# Search among films that contain boron by work function

Calculations with LDA in CP2K are made, candidate by candidate, to find which of 17 films that contain boron reaches a work function of 5.16 eV within 0.07 eV. For each candidate, the mean nearest-neighbour distance has been obtained in earlier calculations. The values are as follows.

```
candidate       crystal structure                   film  mean nearest-neighbour distance (Å)
AlBSb2(11-20)                 R3m                  6.1 Å                                 2.23
AlMoB(001)                   Cmcm                  6.2 Å                                 2.13
BP(110)               zinc blende                  4.8 Å                                 1.91
BAs(110)              zinc blende                  5.1 Å                                 2.02
CaGeBP(100)                P4/nmm                  6.0 Å                                 2.19
Mn3BP2(100)                     –  8 Å, B at the surface                                 2.13
NiB(001)                     Cmcm                  8.9 Å                                 1.90
ScBSe3(100)                 I-4m2                  7.2 Å                                 2.19
B6P(10-11)                   R-3m                  9.5 Å                                 1.74
LaCo2B2(100)               I4/mmm                  7.1 Å                                 2.10
Ga2BSb2As(100)               Imm2                  5.9 Å                                 2.26
Ni2B(100)                  I4/mcm                  9.8 Å                                 2.01
CoB(001)                     Pnma                  5.8 Å                                 1.87
LaB6(110)                   Pm-3m                 11.7 Å                                 1.85
Co2MoB4(100)                 Immm                  6.0 Å                                 1.89
MoB(110)                 I4_1/amd                  6.6 Å                                 1.98
ZrB12(001)                  Fm-3m                  7.4 Å                                 1.73
```

Among films that contain boron, a larger mean nearest-neighbour distance has mostly gone with a smaller work function in earlier results. The choice of candidate is guided by this.

The work function of Co2MoB4(100), taken first, comes out as 5.53 eV.

As the last value lies above the target, MoB(110), with a larger mean nearest-neighbour distance of 1.98 Å, follows. It yields 5.21 eV.

The target of 5.16 eV is met, so this is the crystal that was looked for.